At which biaxial strain in the (001) plane would the volume per atom of MnFeCoNi5 (Pmm2) come to 11.313 Å³, within 0.008 Å³? We answered this with MEAM runs in LAMMPS. Only the settings -0.5, 0, +0.5 and +1 % were accessible to the calculations.

The first run, at 0 %, gave 11.268 Å³. +1 % came next and gave 11.367 Å³. It was chosen because the value had been too low and stretching a crystal usually gives it more volume. A linear estimate from the last two runs put the target near +0.45 %, so we ran at +0.5 %, the closest setting available. It gave 11.318 Å³. At +0.5 %, with 11.318 Å³, the target of 11.313 Å³ was met. The search took three runs.